Finding a crystal with a set density among crystals that contain boron

Among 13 crystals that contain boron, we look for one with a density of 3.914 g/cm³, to within 0.080 g/cm³. Calculations use PBEsol+D3(BJ) in GPAW 26.7.0, one candidate per run.

Below, each candidate appears with its mean atomic mass, which is already known.

```
candidate       structure  mean atomic mass (u)
GaBP2                P3m1                 35.62
Al2GaB3As3N3        P-62m                 35.24
BP            zinc blende                 20.89
AlB3N4              P-43m                 14.43
GaBP2                 R3m                 35.62
B2AsP               P-4m2                 31.88
BP              NiAs type                 20.89
B6O                  R-3m                 11.55
GaBAsN              P-6m2                 42.37
InBP2                 R3m                 46.89
BP               wurtzite                 20.89
GaB2As3              P3m1                 52.68
Al2BP3               P3m1                 26.28
```

We choose candidates with one rule in mind: in earlier results for crystals that contain boron, those with a higher mean atomic mass mostly had a higher density.

For BP (wurtzite), the first crystal calculated, the density is 3.061 g/cm³. Because the result is too low, Al2GaB3As3N3 is calculated next. Its mean atomic mass of 35.24 u is higher, and it yields 3.949 g/cm³. This is the crystal we were looking for, so the search ends here.